It was to be found which of 12 crystals that contain titanium reaches a quasiparticle mass enhancement of 1.04, within 0.01. For this, the candidates were calculated one at a time with PBEsol+DMFT, using w2dynamics. Structural relaxation had been carried out beforehand with r2SCAN. The calculations assume a paramagnet at 600 K. Listed below is the maximum lasting d-shell moment of each candidate, taken from earlier calculations.

| candidate | structure | max. lasting moment of a d shell (μB) |
|---|---|---|
| HfTiIr6 | Fm-3m | 0.0 |
| TiV3N4 | Pm-3m | 0.6 |
| Zr2TiTaN2 | Amm2 | 0.1 |
| ZrHfTiN3 | P3m1 | 0.1 |
| Ti2CN | Pnnm | 0.1 |
| Zr2TiAl | P4/mmm | 0.2 |
| TiTaAl4 | Amm2 | 0.1 |
| Hf2TiN | Cmmm | 0.2 |
| TiAl2Pt | P4/mmm | 0.2 |
| Ti2TaSi2 | P4/mbm | 0.1 |
| Zr3Ti3SiGe2 | P-62m | 0.1 |
| Ti3Ga | Cu3Au type | 0.2 |

The candidates were chosen with the help of earlier results for crystals that contain titanium, in which a larger maximum lasting d-shell moment mostly goes together with a larger quasiparticle mass enhancement. The first candidate taken was Ti3Ga, and its quasiparticle mass enhancement came out as 1.26. To bring the result down, HfTiIr6 was taken next, as its maximum lasting d-shell moment of 0.0 μB is smaller. It gave 1.01. To bring the result up, Zr2TiTaN2 was taken next, as its maximum lasting d-shell moment of 0.1 μB is larger. It gave 1.04. This crystal is therefore the one that was looked for, and the search was ended there.